The aim is to identify which of 11 crystals that contain vanadium has a volume per atom of 34.7 Å³ within 0.2 Å³. Candidates are calculated one after another with PBE in VASP 6.6.1.

For all candidates, the mean atomic mass is available in advance, as listed below.

| candidate | structure | mean atomic mass (u) |
|---|---|---|
| Li2VGaO4 | P2/m | 24.8 |
| VNi3 | I4/mmm | 56.8 |
| V5Fe5Si6 | Amm2 | 43.9 |
| ZrVFe | Amm2 | 66.0 |
| Ho2V6Ni6P7 | P-6 | 57.4 |
| V7CrAs2P4 | Cmcm | 48.7 |
| VNiSi | half-Heusler | 45.9 |
| V2WC3 | I4/mmm | 53.6 |
| V2Se5 | I4/mmm | 71.0 |
| Ti2NbVO8 | Pmmm | 30.6 |
| VBO3 | R-3c | 21.9 |

Earlier results for crystals that contain vanadium show that those with a higher mean atomic mass mostly have a larger volume per atom. This is used to guide the choice of candidates.

The search starts with VNi3, which gives 11.2 Å³. This result is below the target, so a crystal with a higher mean atomic mass is taken next: V2Se5, whose mean atomic mass is 71.0 u. It gives 34.8 Å³. The search ends here, since this crystal reaches the target of 34.7 Å³ within the tolerance after two runs.